For SrS (rock salt), the thickness of a film with (001) faces is sought at which the minimum direct gap equals 3.545 eV to within 0.005 eV. The runs are done with HSE06 in Quantum ESPRESSO. Geometries were taken from a prior relaxation with r2SCAN. Runs are available only at 9, 12, 14.9 and 17.9 Å.

A first calculation at 9 Å yields 3.601 eV. The starting setting lay at the limit of the range, and its value exceeded the target. All remaining candidates lay on one side of it. 14.9 Å was tried next and gave 3.500 eV. With the target between the values at 9 Å and 14.9 Å, the run at 12 Å comes next and gives 3.546 eV. This lies within the tolerance of the target, so the search ends.